Finding the pressure that gives FeNi3 (Cu3Au type) a wanted maximum zone-centre phonon frequency without LO shift

Using EAM in LAMMPS, the maximum zone-centre phonon frequency without LO shift of FeNi3 (Cu3Au type) is calculated at several values of the pressure until it comes to 468.71 cm⁻¹, within 2.00 cm⁻¹. The available settings are 0, 2.5, 5 and 7.5 GPa. Runs at other values are not possible.

Run 1 is at 0 GPa. It gives 436.23 cm⁻¹. Next run: 5 GPa, which gives 467.99 cm⁻¹. It was chosen because the first run used a setting at one end of the range and gave too low a value, so all remaining candidates lie on one side. The result falls within the tolerance. No further runs are needed.